Using PBEsol in GPAW, we calculate the maximum atomic spin moment of 13 crystals of space group Pm one by one until one reaches 0.986 μB, within 0.080 μB. Previous calculations provide the density of states near the Fermi level of each candidate. They are listed in the table below.

```json
[
  {"candidate": "Fe4CoPd", "DOS within 0.2 eV of the Fermi level (states/eV per atom)": 0.85},
  {"candidate": "Fe3Ni5", "DOS within 0.2 eV of the Fermi level (states/eV per atom)": 1.01},
  {"candidate": "MnFe3B4", "DOS within 0.2 eV of the Fermi level (states/eV per atom)": 0.61},
  {"candidate": "CdCo3O4", "DOS within 0.2 eV of the Fermi level (states/eV per atom)": 0.75},
  {"candidate": "VMnBi2Br2", "DOS within 0.2 eV of the Fermi level (states/eV per atom)": 0.68},
  {"candidate": "Co2Pd3Pt2Si", "DOS within 0.2 eV of the Fermi level (states/eV per atom)": 0.94},
  {"candidate": "CrW3CN3", "DOS within 0.2 eV of the Fermi level (states/eV per atom)": 0.52},
  {"candidate": "Al2Ni2Cu3Ag3", "DOS within 0.2 eV of the Fermi level (states/eV per atom)": 0.55},
  {"candidate": "Co2Cu3Ag", "DOS within 0.2 eV of the Fermi level (states/eV per atom)": 0.81},
  {"candidate": "VNi2Pd3SiGe2", "DOS within 0.2 eV of the Fermi level (states/eV per atom)": 0.67},
  {"candidate": "CoPd3Pt2Si3", "DOS within 0.2 eV of the Fermi level (states/eV per atom)": 0.52},
  {"candidate": "Fe3Pd5", "DOS within 0.2 eV of the Fermi level (states/eV per atom)": 0.82},
  {"candidate": "Fe3Pt5", "DOS within 0.2 eV of the Fermi level (states/eV per atom)": 0.90}
]
```

Within crystals of space group Pm, the maximum atomic spin moment has mostly been larger where the density of states near the Fermi level is higher, according to earlier results. This rule, limited to crystals of space group Pm, steers the choice of candidates.

We begin with Al2Ni2Cu3Ag3. Its maximum atomic spin moment comes out as 0.212 μB.

Because this is too low, we try VNi2Pd3SiGe2, which has a higher density of states near the Fermi level (0.67 states/eV per atom), and obtain 0.974 μB.

That is within the tolerance of the target, and this crystal is the one we wanted.